The target is a mean nearest-neighbour distance of 2.5316 Å for Ge3Sn (P-4m2), with a tolerance of 0.0006 Å. The setting varied is strain along [110] under uniaxial stress, and each point is calculated with PBEsol in Quantum ESPRESSO. The accessible settings are limited to -1, 0, +1 and +2 %.

Starting from 0 % gives 2.5242 Å. Because stretching a crystal usually moves its atoms apart, a value that is too low points to +1 % as the next setting. That run gives 2.5280 Å. A straight line through the last two runs reaches the target at about +1.9 %. The nearest available setting is +2 %, which gives 2.5319 Å. That matches the target of 2.5316 Å within the tolerance, and the search stops here.